Which of 8 crystals of the CdI2 type has a Fermi velocity of 11.16 ×10⁵ m/s, within 0.40 ×10⁵ m/s? To find out, the Fermi velocity is calculated for one candidate at a time with r2SCAN in GPAW. Before the search begins, it helps to recall the mean nearest-neighbour distance of each candidate, which earlier calculations have already provided. These values are given in the following table.

<table>
<tr><th>candidate</th><th>mean nearest-neighbour distance (Å)</th></tr>
<tr><td>NiIr2</td><td>2.570</td></tr>
<tr><td>Al2Ni</td><td>2.459</td></tr>
<tr><td>NiRu2</td><td>2.603</td></tr>
<tr><td>Al2Pb</td><td>2.920</td></tr>
<tr><td>CaSi2</td><td>2.610</td></tr>
<tr><td>GaIn2</td><td>3.131</td></tr>
<tr><td>Al2Co</td><td>2.458</td></tr>
<tr><td>Co2Ni</td><td>2.462</td></tr>
</table>

In earlier results for crystals of the CdI2 type, a larger mean nearest-neighbour distance has mostly been accompanied by a higher Fermi velocity. We use this trend to decide which of the candidates to examine.

The first candidate is Al2Co, and its Fermi velocity comes out as 5.28 ×10⁵ m/s. Since the value lies below the target, we turn to a crystal with a larger mean nearest-neighbour distance, namely Al2Pb with 2.920 Å, and obtain 12.66 ×10⁵ m/s. Being above the target, the result points toward a smaller mean nearest-neighbour distance, so we calculate CaSi2 (2.610 Å) and find 6.51 ×10⁵ m/s. The results gathered so far, read alongside the rule that steered the search, point to a mean nearest-neighbour distance somewhere between 2.610 Å and 2.920 Å for the crystal we are looking for. None of the remaining candidates lies in that range, so the search stops here. Of all the crystals computed, Al2Pb came nearest, at 12.66 ×10⁵ m/s.